Out of 14 chlorine-doped crystals, the goal is one with a change in volume per atom of 3.8 %, within 0.2 %. Candidates are calculated one after another with r2SCAN+rVV10 in the unnamed code. From earlier calculations we already know the distance to the site's neighbours of each candidate:

```
candidate     crystal structure                      defect  mean distance to neighbours (Å)
ZnAlNO                   Pmc2_1  Cl-doped, cell of 32 atoms                             2.31
Ge4Sb2Te7                  R-3m  Cl-doped, cell of 52 atoms                             3.05
GeAs2Te4                   R-3m  Cl-doped, cell of 28 atoms                             3.01
Ge                     P6_3/mmc  Cl-doped, cell of 72 atoms                             2.74
CaCO3                      R-3c  Cl-doped, cell of 40 atoms                             2.40
Ag2HgGeTe3S                  Cm  Cl-doped, cell of 32 atoms                             2.63
BaSrTi2O6                   R3m  Cl-doped, cell of 30 atoms                             2.44
TaSn2Se4S2                 P3m1  Cl-doped, cell of 36 atoms                             2.80
Ag2HgSiSe2S2                 C2  Cl-doped, cell of 32 atoms                             2.12
RuS2                       Pa-3  Cl-doped, cell of 48 atoms                             2.43
GeSb2Te2Se2                 R3m  Cl-doped, cell of 28 atoms                             3.07
Ti3O                      P-31c  Cl-doped, cell of 48 atoms                             2.29
MoSeS                     P-6m2  Cl-doped, cell of 24 atoms                             2.49
LuScAl2O6                 P-3m1  Cl-doped, cell of 30 atoms                             2.18
```

For chlorine-doped crystals, previous results suggest that the distance to the site's neighbours and the change in volume per atom tend to move in opposite directions. So a candidate with a larger distance to the site's neighbours is likely to have a smaller change in volume per atom.

The calculation for Cl-doped Ag2HgGeTe3S, the first candidate, gives 2.5 %. Too low. A smaller distance to the site's neighbours should help, so Cl-doped CaCO3 is next, with a distance to the site's neighbours of 2.40 Å, and it gives 4.1 %. Drawing a straight line through the last two points, the target sits near a distance to the site's neighbours of 2.44 Å. The closest remaining crystal is Cl-doped BaSrTi2O6, at 2.44 Å, which gives 3.8 %. So this crystal is the one, found after three runs.